### Finding the pressure that gives TiAl (WC type) a chosen minimum optical phonon frequency

For TiAl (WC type), we search for the pressure that brings the minimum optical phonon frequency to 189.47 cm⁻¹ within 0.70 cm⁻¹. Each run is a PBEsol calculation in VASP. For this question the available settings are 0, 4, 8 and 12 GPa. Intermediate values cannot be run.

Our starting point is 0 GPa, which gives 183.02 cm⁻¹.

Because the first run already sat at the end of the range and came out too low, every remaining setting lies on one side of it. We therefore continued with 8 GPa and obtained 193.58 cm⁻¹.

Drawing a straight line through the last two results, we expect the target at about 4.9 GPa. The nearest setting we can use is 4 GPa, and it gives 189.02 cm⁻¹.

That is close enough to the target of 189.47 cm⁻¹, and the search stops after three runs.